In this example, the question is which of 13 crystals that contain calcium has a band gap of 2.82 eV, within 0.30 eV. We calculate the band gap for one candidate at a time, using G0W0@PBE in VASP 6.6.1. For the geometry, the structures were taken as relaxed earlier with r2SCAN.

The following table shows the mean atomic mass of each candidate, known in advance.

| candidate | structure | mean atomic mass (u) |
|---|---|---|
| CaWO4 | I4_1/a | 47.99 |
| CaSiF6 | Fm-3m | 22.77 |
| CaHClO | P6_3mc | 23.13 |
| CaO | rock salt | 28.04 |
| BaCaZrTiO6 | F-43m | 41.25 |
| BaCaZr2O6 | Cmmm | 45.59 |
| CaHf2PbO6 | Amm2 | 70.03 |
| CaTiPb2O6 | P4mm | 59.83 |
| SrCaTe2 | P4/mmm | 95.72 |
| CaZrO3 | cubic perovskite | 35.86 |
| CaHfAl2O6 | R32 | 36.85 |
| CsCaF3 | cubic perovskite | 46.00 |
| Ca2ZrTiO6 | Fm-3m | 31.52 |

For crystals that contain calcium, earlier results show a common pattern: when the mean atomic mass is higher, the band gap is mostly smaller. Let's use that to pick candidates.

To start, we calculate BaCaZrTiO6 and obtain 3.87 eV. The value lies above the target. A crystal with a higher mean atomic mass is therefore next: CaWO4, whose mean atomic mass is 47.99 u. It gives 6.07 eV. Contrary to expectation, CaWO4 moved the result away from the target. The mean atomic mass alone does not decide the outcome, and the search goes on. Because the result is too high, we choose CaHf2PbO6, whose mean atomic mass of 70.03 u is higher. Its result is 4.34 eV. A straight line through the last two results puts the target at a mean atomic mass of about 89.39 u. Among the crystals left, SrCaTe2 comes nearest (95.72 u), and it gives 2.93 eV. This is the crystal we were looking for, so the search is finished.